Finding the pressure at which In6SbAs2P3 (P-4m2) reaches a wanted mean nearest-neighbour distance

This search targets a mean nearest-neighbour distance of 2.60 Å (within 0.01 Å) for In6SbAs2P3 (P-4m2), varying the pressure. All runs use PBEsol in VASP 6.6.1. Runs can be performed at 0, 2, 4, 6 and 8 GPa, but not at any intermediate setting.

Our first run is at 2 GPa and gives 2.57 Å.
Given that pressure usually brings the atoms closer together, we step from a result that is too low to 0 GPa. There we find 2.60 Å.
This lies within the tolerance, which completes the search.